This search looks for the share of P replaced by Sb at which the lattice parameter c of Al2AsP (P3m1) equals 6.8845 Å within 0.0200 Å. Each run is a PBEsol calculation in VASP. Runs are possible at 0, 33.3, 66.7 and 100 %, and at no settings outside this list.

The run at 66.7 % comes first and gives 6.7322 Å.
Too low so far. I need a second point to see the direction, and the run at 100 % gives 6.8893 Å.
The search is complete after two runs, as the result falls within the tolerance.
If I interpolate between the runs, exactly 6.8845 Å corresponds to roughly 99.0 %.